Finding a target formation energy among crystals that contain lead

Among 9 crystals that contain lead, I searched for a formation energy of −0.4227 eV/atom within 0.0900 eV/atom, running r2SCAN in VASP for one candidate at a time. Candidates with their known mean atomic mass:

| candidate | structure | mean atomic mass (u) |
|---|---|---|
| LaAlPbO4 | I4mm | 62.44 |
| Cd5PbSe4S2 | Cm | 95.77 |
| Pb2SO | Pmma | 115.61 |
| Hg4PbTe4Se | R3m | 159.89 |
| Pb2TeSe | P4/mmm | 155.24 |
| CdPb3S4 | Pm-3m | 107.78 |
| Si5Ge6Pb | P3m1 | 65.28 |
| ScNbPb2O6 | Amm2 | 64.83 |
| HgPb2TeSe2 | Immm | 150.09 |

For crystals that contain lead, previous results show a trend: higher mean atomic mass, mostly higher formation energy. The choice of candidates follows it.

The first run, for Hg4PbTe4Se, gives −0.1963 eV/atom. The result is too high. HgPb2TeSe2, whose mean atomic mass is 150.09 u and so lower, gives −0.4047 eV/atom. That is close enough to −0.4227 eV/atom to be within the tolerance, so this crystal is the one sought.